Calculations with r2SCAN in the unnamed code were used to find the biaxial strain in the (10-10) plane at which the volume per atom of CdHgS2 (R3m) came to 25.86 Å³, to within 0.02 Å³. Runs were available for -0.75, 0, +0.75 and +1.5 %, and only for these.

At +1.5 %, the starting point, the result was 26.02 Å³. It is known that stretching a crystal usually gives it more volume. With the value too high, 0 % was chosen next and gave 25.71 Å³.

A straight line through the last two runs reached the target at about +0.73 %. The nearest available setting was +0.75 %, which gave 25.87 Å³. With this the target of 25.86 Å³ was met within the tolerance, and the search stopped.